**Finding the strain along [11-20] under uniaxial stress at which AlCuAg2 (P3m1) has a desired transverse strain**

Using UPET with PET-MAD-S 1.6, we searched for the strain along [11-20] under uniaxial stress that brought the transverse strain of AlCuAg2 (P3m1) to -0.25 %, within a tolerance of 0.05 %. Only the settings -1.6, -0.8, +0.8 and +1.6 % were available for the calculations.

The starting point was -1.6 %, with a result of 0.50 %. The result was too high, so the next setting was taken on the side indicated by the relation that a crystal that is stretched in one direction usually shrinks across it. -0.8 % was then calculated, giving 0.25 %. Drawing a straight line through the last two points gave an estimate of about +0.80 %. The nearest available setting was +0.8 %, which gave -0.27 %. The result was accordingly accepted as matching the target of -0.25 %, and the search was stopped.